Target: a density of 12.3 g/cm³, within 0.3 g/cm³, for one of 10 crystals of two elements. Calculations are done one at a time with PBE+D3(BJ) in ABINIT. Listed below is the mean atomic mass of every candidate, known in advance.

```
candidate  structure  mean atomic mass (u)
AgAu          P4/mmm                152.42
TiAu         WC type                122.42
MoS2           P-3m1                 53.36
NbAl3         I4/mmm                 43.46
LiO           P4/mmm                 11.47
LaN           P4/nmm                 76.46
WSi2          I4/mmm                 80.00
TiSi2           Cmcm                 34.68
TiRh          P4/mmm                 75.39
CdSe        wurtzite                 95.69
```

Among crystals of two elements, a higher mean atomic mass mostly goes with a higher density, according to earlier results. The choice follows this.

The first calculation, for NbAl3, gives 4.7 g/cm³.

The result is below target. Next comes TiAu, whose mean atomic mass is higher at 122.42 u, and it gives 12.3 g/cm³.

It meets the target of 12.3 g/cm³. This is the crystal sought.